The mean nearest-neighbour distance of W3MoSeS7 (P3m1) as a function of strain along [1-100] under uniaxial stress

Target: a mean nearest-neighbour distance of 2.4248 Å for W3MoSeS7 (P3m1), within 0.0005 Å. Setting: strain along [1-100] under uniaxial stress. Method: GFN1-xTB in tblite. Calculations are available only at -1.5, -1, -0.5 and 0 %.

The first run, at -0.5 %, gives 2.4286 Å. Because stretching a crystal usually moves its atoms apart, a result that is too high points to -1 %. That setting gives 2.4250 Å. The tolerance is met, and the search ends here.